### Finding the biaxial strain in the (0001) plane that gives Ga4Se3S (P3m1) a target band gap

For Ga4Se3S (P3m1), we search for the biaxial strain in the (0001) plane that gives a band gap of 1.31 eV within 0.04 eV, using PBE+D3(BJ) in VASP. For this question, the data set offers runs at -2, -1, 0, +1 and +2 % and nowhere else.

A first run at 0 % returns 0.92 eV. The value lies below the target. A single run cannot tell the direction, so we try -1 % next and obtain 1.15 eV. From a linear estimate through the last two points, the target lies near -1.7 %. We take -2 %, the nearest setting, and get 1.31 eV. This value falls within the tolerance of the target, so the search ends here after three runs.

The table below lists every run described above, in the order we made them.

| strain (%) | band gap (eV) |
|---|---|
| 0 | 0.92 |
| -1 | 1.15 |
| -2 | 1.31 |